Using MACE 0.3.16 at the MACE-MPA-0+D3(BJ) level, I search 15 films that contain aluminium for a surface energy of 1.50 J/m², with a tolerance of 0.05 J/m², calculating one candidate at a time. Earlier calculations give the mean nearest-neighbour distance for each candidate, as summarised below.

| candidate | crystal structure | film | mean nearest-neighbour distance (Å) |
|---|---|---|---|
| Al3In3Sb2AsP3(10-10) | P31m | 6.3 Å | 2.4644 |
| Al3InSb3As(11-20) | R3m | 17.3 Å | 2.5761 |
| Al3P2N(11-20) | P3m1 | 7.2 Å | 2.0858 |
| Al2GaP3(010) | Imm2 | 5.8 Å | 2.3162 |
| ScAlGaN3(11-20) | P3m1 | 4.8 Å | 1.8861 |
| Al2In2PN3(010) | Cm | 5.3 Å | 1.9729 |
| AlGaInAs3(11-20) | P3m1 | 6.2 Å | 2.4689 |
| Al2Ga2SiO8(001) | C2/m | 22.4 Å | 1.7883 |
| GaAlAs2(010) | Cm | 17.9 Å | 2.4440 |
| Al3GaSbAs3(010) | Cm | 10.2 Å | 2.4583 |
| Al4GaAs5(100) | I-4 | 4.5 Å | 2.5682 |
| Al2GaN3(010) | Imm2 | 9.4 Å | 1.8631 |
| AlInCdO4(11-20) | R3m | 5.0 Å | 1.9570 |
| Al2CS(11-20) | P3m1 | 5.2 Å | 2.0024 |
| AlSb(110) | zinc blende | 15.2 Å | 2.6434 |

Since earlier results for films that contain aluminium mostly pair a larger mean nearest-neighbour distance with a lower surface energy, I use the mean nearest-neighbour distance to pick which candidate to try.

1. I begin with Al3P2N(11-20) and find a surface energy of 0.80 J/m².
2. Too low. A crystal with a smaller mean nearest-neighbour distance comes next, namely Al2Ga2SiO8(001) at 1.7883 Å, which gives 1.72 J/m².
3. Following a straight line through the last two results, the target should lie near a mean nearest-neighbour distance of 1.8594 Å. The closest remaining candidate, Al2GaN3(010) at 1.8631 Å, gives 2.59 J/m².
4. Contrary to the rule of thumb, Al2GaN3(010) lies further from the target, which shows that the mean nearest-neighbour distance alone does not decide the outcome. Since the value is too high, the next candidate should have a larger mean nearest-neighbour distance. I take Al2CS(11-20) (2.0024 Å), which yields 1.47 J/m².

This crystal is the one sought, as its value is close enough to 1.50 J/m² to meet the tolerance.